Among 13 crystals of three elements, one is sought whose elastic constant C13 equals 21 GPa, to within 5 GPa. Candidates are calculated one after another with PET-OMat-S, using UPET.

Previous calculations have established the volume per atom of each candidate, and these values are summarized in the table.

```
candidate  structure  volume per atom (Å³)
Al3Sb2As       P-4m2                  27.9
In2CS            R3m                  21.5
TiNb2Mo3      P4/mmm                  16.6
NbCrN2          R-3m                   9.8
YMnC          P4/nmm                  15.0
CdNi2Pb        P-6m2                  18.1
LiTaN2          R-3m                  12.7
ScAl5N6         P3m1                  11.3
LiLaAg         P-6m2                  24.8
Hf2MoC3       P6_3mc                  14.7
NbGe2B           R3m                  15.6
LaCdIr         P-62m                  23.4
Li3BrCl2      I4/mmm                  18.4
```

In crystals of three elements, a larger volume per atom has usually been associated with a lower elastic constant C13. This observation, limited to crystals of three elements, guides the order in which candidates are examined.

Starting with LiTaN2, the calculated elastic constant C13 amounts to 50 GPa.

As the result is too high, NbGe2B is chosen next, its volume per atom of 15.6 Å³ being larger. It produces 55 GPa.

Against the expectation from the rule of thumb, NbGe2B gives a value further from the target. The volume per atom is therefore not the sole factor, and the search proceeds. Since the value exceeds the target, the search turns to a crystal with a larger volume per atom, namely Li3BrCl2 (18.4 Å³). The result is 20 GPa.

The value lies within the tolerance of the target, and the crystal sought has been identified after three runs.